We want a lattice parameter c of 2.8925 Å for Si3N4 (P6_3/m), within 0.0020 Å. The setting to change is the pressure. All runs are r2SCAN calculations in VASP 6.6.1. The choice is limited to 0, 2.5, 5 and 7.5 GPa. A run at a setting in between is not possible.

We begin with 0 GPa and obtain 2.9051 Å. With the value too high, and knowing that pressure usually shortens the lattice parameters, we choose 2.5 GPa. This run gives 2.8964 Å. The step helped, but too little. A run further on, at 7.5 GPa, gives 2.8801 Å. The runs at 2.5 GPa and 7.5 GPa bracket the target. The next run is at 5 GPa, in between. The result is 2.8881 Å. We end with the pair 2.5 GPa and 5 GPa. They are neighbours, and their results lie on either side of 2.8925 Å. Neither is within the tolerance. The closer one is 2.5 GPa, at 2.8964 Å. Along a straight line between the two results, the target would be reached at about 3.7 GPa.